Among 12 crystals of space group R3, the one with a lattice parameter a of 6.0429 Å, within 0.0300 Å, is sought. The lattice parameter a is calculated with rVV10 in the unnamed code for one candidate at a time.

For all candidates, the mean atomic mass is available in advance, as listed below.

```
candidate   mean atomic mass (u)
Sn3SeS5                       66
LiAgTcCl6                     47
Sn3TeSe5                      98
AgAuTcCl6                     68
Zr3Se5S                       78
Zn2SiGeSe6                    71
Cr2SiGeS6                     40
Mg2AsPSe6                     63
Pt3TeSe5                     123
TiCrI6                       108
CuAgTcCl6                     53
Ti3Te5Se                      96
```

For crystals of space group R3, it is known from earlier results that a higher mean atomic mass is mostly accompanied by a larger lattice parameter a. This trend is used to select the next candidate.

The first candidate is Pt3TeSe5, for which a lattice parameter a of 6.7170 Å is obtained. The last result exceeds the target. A candidate with a lower mean atomic mass is therefore calculated: CuAgTcCl6 (53 u), which yields 6.2940 Å. This result is above the target, so a crystal with a lower mean atomic mass is taken next: Cr2SiGeS6, whose mean atomic mass is 40 u. It gives 6.0499 Å. The search ends here, since this crystal reaches the target of 6.0429 Å within the tolerance after three runs.